Among 13 films that contain aluminium, which reaches a band gap of 2.32 eV to within 0.09 eV? VASP 6.6.1 calculations with PBEsol, one candidate at a time, will tell.

Table: mean nearest-neighbour distance of each candidate, from earlier calculations.

```
candidate         crystal structure    film  mean nearest-neighbour distance (Å)
ScAlN2(010)                    C2/m   6.0 Å                                 1.94
TiAl2Ni3(11-20)               P-3m1   8.2 Å                                 2.44
LaAlO3(11-20)                  R-3c   8.0 Å                                 1.96
Nb3Al8(100)                    C2/m  13.8 Å                                 2.70
ZnAlPd(110)            half-Heusler   4.1 Å                                 2.48
AlWMo(100)                     I4mm   6.5 Å                                 2.54
AlGaSbAs(11-20)                P3m1   4.2 Å                                 2.46
Al2CoAg(110)                 P4/mmm   6.1 Å                                 2.51
GaAlN2(010)                      Cm   6.3 Å                                 1.84
AlN(110)                  rock salt   5.7 Å                                 1.91
AlInAs2(11-20)                 P3m1   4.1 Å                                 2.46
AlIn4Sb3As2(010)                 Cm   4.5 Å                                 2.60
AlGa2SbP2(11-20)               P3m1   6.0 Å                                 2.39
```

In earlier results for films that contain aluminium, mean nearest-neighbour distances and band gaps mostly move in opposite directions: a larger mean nearest-neighbour distance, a smaller band gap. The selection follows this trend.

1. TiAl2Ni3(11-20) comes first and gives 0.00 eV.
2. Too low, so next comes a crystal with a smaller mean nearest-neighbour distance: AlN(110), at 1.91 Å. It gives 0.80 eV.
3. Below the target. Next is GaAlN2(010), whose mean nearest-neighbour distance is smaller at 1.84 Å, with a result of 2.32 eV.

The crystal fits the target 2.32 eV. The search is finished.